**Finding a crystal with a chosen longitudinal speed of sound among crystals of space group Pm**

We want a crystal with a longitudinal speed of sound of 6.01 km/s, give or take 0.10 km/s, from a set of 10 crystals of space group Pm. Each candidate gets its own PBEsol calculation in VASP.

We have the mean nearest-neighbour distance for all candidates from earlier calculations. They are listed here.

| candidate | mean nearest-neighbour distance (Å) |
|---|---|
| Mg2ZnCdO4 | 1.9896 |
| Ga4SeS3 | 2.3376 |
| MgZn2CdSe4 | 2.4813 |
| In3SbAsP | 2.6172 |
| GaAl3As4 | 2.4546 |
| Al3BAs2P2 | 2.2192 |
| Zn2Cd2Se3S | 2.4354 |
| Ga2In2SbAsP2 | 2.4542 |
| MgZnCd2Te4 | 2.7163 |
| Ba3SrBr2N2 | 2.8497 |

The choice is guided by earlier results for crystals of space group Pm. There, crystals with a larger mean nearest-neighbour distance mostly had a lower longitudinal speed of sound. For MgZn2CdSe4, the first candidate, the calculation gives 4.12 km/s. The last result sits below the target. Next comes Mg2ZnCdO4, with its smaller mean nearest-neighbour distance of 1.9896 Å, and it gives 5.99 km/s. This crystal meets the target, and we stop.